For Ti2AlC (P6_3/mmc) we are looking for the pressure that gives a mean nearest-neighbour distance of 2.2593 Å, with a tolerance of 0.0030 Å. The calculations use SevenNet-0 in SevenNet. The list of possible settings is short: 0, 5, 10 and 15 GPa. Nothing outside that list can be run.

A first run at 0 GPa gives 2.3058 Å.

The value so far is too high. We know that pressure usually brings the atoms closer together, so the next setting should be on the side this points to. That is 10 GPa, and it gives 2.2606 Å. That is within the tolerance, and the search stops after two runs.